## Which pressure gives CaSi (Cmcm) the wanted change in volume per atom?

For CaSi (Cmcm), the task is to find the pressure at which the change in volume per atom comes to -6.703 %, give or take 0.400 %. The runs were done with PET-MAD-S 1.6 in UPET. Keep in mind that we can only run the calculations at 2, 4, 6 and 8 GPa, so the answer has to be one of those settings.

Starting at 6 GPa, the value is -9.055 %. Too low so far. To see which way the value moves, a second run was made at 2 GPa, with the result -3.502 %.

Drawing a straight line through the last two results puts the target at roughly 4.3 GPa. The closest setting I could use is 4 GPa, and it gives -6.478 %. That is within the tolerance, so the search stops here.